For GaIn3O6 (R3), which share of In replaced by Al gives a mean nearest-neighbour distance of 2.087 Å, within 0.010 Å? We answer this with calculations in CP2K 2026.2, using PBE. Only the settings 0, 33.3, 66.7 and 100 % are available for calculation.

We begin at 66.7 %, which gives 1.929 Å. The value is too low. A single run cannot tell us in which direction to move, so we try 33.3 % next, which gives 2.000 Å. That was a move in the right direction, though not a large enough one. Going further, to 0 %, gives 2.084 Å. The value lies inside the tolerance, so the search finishes with three runs.